### Locating the biaxial strain in the (0001) plane at which BN (P-6m2) reaches a target density

The target is a density of 2.46 g/cm³ for BN (P-6m2), with a tolerance of 0.01 g/cm³. We vary the biaxial strain in the (0001) plane and calculate each setting with LDA in VASP. For this question the available settings are -1.6, -0.8, 0, +0.8 and +1.6 %. Intermediate values cannot be run.

The search begins at 0 %, with a result of 2.39 g/cm³.
The result so far is too low, and stretching a crystal usually lowers its density. On that basis the search continues with −0.8 %, which returns 2.43 g/cm³.
The last two points, joined by a straight line, suggest about −1.40 %. We take the nearest available setting, −1.6 %, which gives 2.47 g/cm³.
Since this is within the tolerance, we stop here.